**Adjusting the pressure to obtain the required lattice parameter c in CsPbI2Br (P4/mmm)**

The aim is to find the pressure at which the lattice parameter c of CsPbI2Br (P4/mmm) reaches 5.6183 Å, to within 0.0100 Å. This is answered with PET-MAD-S 1.6 calculations in UPET. Calculations can be run only at the following settings: 0, 1, 2 and 4 GPa.

Run one is made at 0 GPa and gives 5.8977 Å. It is known that pressure usually shortens the lattice parameters. With the present value too high, the search therefore moves to 1 GPa, which returns 5.8085 Å. The last two points, joined by a straight line, meet the target at around 3.1 GPa. Taking the nearest available setting, 4 GPa, the result is 5.6116 Å. The result is within tolerance, which concludes the search.

All runs discussed in this section are collected in the table below, in chronological order.

```
pressure (GPa)   c (Å)
0               5.8977
1               5.8085
4               5.6116
```